For HfO2 (P4_2/nmc), the strain normal to the plane depends on the biaxial strain in the (110) plane. The search seeks a strain normal to the plane of 0.354 %, within 0.100 %. The calculations use the chgnet package with CHGNet 0.3.0+D3(BJ). Runs can be made at -2, -1, +1 and +2 % only.

The first run, at +1 %, gives -0.560 %.

The last result was too low. In general, a crystal that is stretched in a plane usually gets thinner across it. This led to -1 % as the next setting, with a result of 0.356 %. The result lies within the tolerance. No further runs were needed.